**Finding the biaxial strain in the (001) plane that gives AgAuF4 (I4/mcm) a chosen volume per atom**

At what biaxial strain in the (001) plane does the volume per atom of AgAuF4 (I4/mcm) come to 14.85 Å³, within 0.02 Å³? Calculations with r2SCAN in VASP answer this. The available settings are limited to -2, -1, 0, +1 and +2 %.

Our first try is at 0 %, which gives 14.60 Å³. Our current value is too low, and stretching a crystal usually gives it more volume. The search therefore moves to +2 %, which gives 14.84 Å³. The result falls within the tolerance, so the search is finished after two runs.